The aim is to establish the biaxial strain in the (001) plane for which the basal-plane product of resistivity and mean free path of V (bcc) lies within 0.01 ×10⁻¹⁶ Ω m² of 3.40 ×10⁻¹⁶ Ω m². To this end, runs at several settings were made with PBEsol in FLEUR MaX-R8.1. It should be understood that results can be obtained solely at -1, -0.5, +0.5 and +1 %.

The first run, at -1 %, gives 3.34 ×10⁻¹⁶ Ω m². The search began at a setting at the edge of the range, where the value proved too low. This leaves settings on a single side, of which +0.5 % comes next. Its result is 3.41 ×10⁻¹⁶ Ω m². This value lies within the tolerance, so no further runs are needed. If one interpolates between the runs, the setting for exactly 3.40 ×10⁻¹⁶ Ω m² is about +0.286 %.